## Search among crystals that contain carbon for a given density

Which of the 14 crystals that contain carbon reaches a density of 5.57 g/cm³, within 0.20 g/cm³? To answer this, PET-OMat-S+D3(BJ) calculations in UPET 0.3.1 are run for one candidate at a time.

Known in advance, the mean atomic mass of the candidates is shown below.

```
candidate          mean atomic mass (u)
CaH2CClO3 (C2/m)                     17
Te2C (rutile)                        89
NbInC2 (P6_3mc)                      58
H2C9S2I2N2 (P-1)                     27
NbBiC2 (R3m)                         81
ZrSiC2 (P6_3mc)                      36
NbGaC2 (P6_3mc)                      47
CO2 (Pa-3)                           15
SiC (wurtzite)                       20
SiGeSn2C2N8 (Pm)                     34
SiSnC2 (P-4m2)                       43
B4C3 (R-3m)                          11
SnC (zinc blende)                    65
MgB2C2 (P-3m1)                       14
```

Among crystals that contain carbon, a higher mean atomic mass has mostly gone with a higher density in earlier results. The choice of candidates follows this trend.

Starting with NbBiC2, the calculation gives 7.45 g/cm³.

The value lies above the target, so the search turns to a lower mean atomic mass and takes NbGaC2, at 47 u. This gives 5.74 g/cm³.

That value lies close enough to 5.57 g/cm³, and this crystal ends the search after two runs.